Using the pressure to reach a target minimum direct gap for SeCO (R3m)

Using HISS in the unnamed plane-wave code, we will search for the pressure at which the minimum direct gap of SeCO (R3m) comes to 5.482 eV, allowing a deviation of 0.040 eV. These calculations start from structures that had already been relaxed with HSE06+D3. In this tutorial, the only settings we can run are 0, 1, 2 and 4 GPa.

At 0 GPa, the first run comes out at 5.900 eV. With the first run at the end of the range and its value too high, the settings on one side are all that is left. The run with 2 GPa gives 5.476 eV.

Here the search is complete: 2 GPa gives 5.476 eV, which meets the target. In total, two runs were needed. An interpolation between the runs suggests that exactly 5.482 eV lies at about 1.97 GPa.